### Finding the pressure that gives BeSe (zinc blende) a chosen volume per atom

Our task is to find the pressure for which the volume per atom of BeSe (zinc blende) comes to 15.3 Å³, allowing a deviation of 0.1 Å³. The calculations are done with PBEsol in Quantum ESPRESSO. Only a fixed set of settings is available for the runs, namely 0, 5, 10 and 20 GPa.

To start, we try 0 GPa, which gives 16.9 Å³.

The result so far is too high. Since pressure lowers the volume per atom, the next setting should lie on the side that corrects this, so we ran 10 GPa, which gave 15.2 Å³.

This result meets the target within the tolerance, so we stopped the search at this point.

An interpolation between the runs suggests that about 9.41 GPa would give exactly 15.3 Å³.